The strain along [001] under uniaxial stress is sought at which the mean nearest-neighbour distance of ReWMo2O12 (I4mm) comes to 1.8120 Å, within 0.0006 Å. The mean nearest-neighbour distance is calculated with PBEsol in VASP. Runs can be made only at -1.2, 0, +1.2 and +2.4 %.

First run, at +1.2 %: 1.8170 Å.

Above the target, with no direction known from a single run. Run 2, at +2.4 %: 1.8123 Å. The target is 1.8120 Å, and this result is within the tolerance. Total: two runs.